**Locating the share of Ir replaced by Ag that yields a desired density for ScIr (CsCl type)**

The aim is a density of 12.3 g/cm³ (tolerance 0.3 g/cm³) for ScIr (CsCl type), to be reached by varying the share of Ir replaced by Ag. Calculations use PBEsol in VASP. The accessible settings are restricted to 0, 33.3, 66.7 and 100 %.

At 33.3 %, the initial calculation yields 10.1 g/cm³. The value is too low. To learn which way to move, a second run at 100 % is made, giving 6.6 g/cm³.

Since the value moved away from the target, the search turns to 0 %, which returns 12.1 g/cm³. This value falls inside the tolerance, which concludes the search.